## Finding the share of Sn replaced by Ge at which SnSeS (single layer) has a desired band gap

The aim was to find the share of Sn replaced by Ge at which SnSeS (single layer) attained a band gap of 0.191 eV within 0.040 eV. Calculations were performed with revPBE in FLEUR MaX-R8.1. The calculations were carried out on structures relaxed with PBE. Only the settings 0, 25, 50, 75 and 100 % were available for the calculations.

At 0 %, the initial run resulted in 1.020 eV.
An extreme setting was used first, and its result was too high. This left settings on one side only. Of these, 50 % was calculated next, with a result of 0.505 eV.
Drawing a straight line through the last two points gave an estimate of about 80 %. The nearest available setting was 75 %, which gave 0.361 eV.
The previous step moved toward the target without reaching it. A run further along, at 100 %, yielded 0.189 eV.
The result was accordingly accepted as matching the target of 0.191 eV, and the search was stopped.
Interpolated between the runs, the value of 0.191 eV corresponded to a setting of about 99.7 %.